Calculations with rev-vdW-DF2 in VASP are used to find the strain along [0001] under uniaxial stress at which the transverse strain of HfS2 (CdI2 type) equals 0.081 % to within 0.010 %. Only the settings -2, -1, +1 and +2 % were available for the runs.

A first run is made at +2 % and gives -0.081 %. It is known that a crystal that is stretched in one direction usually shrinks across it. With the present value too low, the next run therefore uses +1 %, which yields -0.046 %. Linear estimation from the last two runs gives about -2.6 %. Of the available settings, -2 % lies nearest, and it yields 0.121 %. From a straight line through the last two points, about -1.3 % should reach the target. Running at the nearest setting, -1 %, gives 0.055 %. Neither of the adjacent settings -2 % and -1 % meets the tolerance, although the target of 0.081 % lies between their results. The closest result belongs to -1 %, with 0.055 %. A linear estimate between the two puts the crossing at roughly -1.4 %.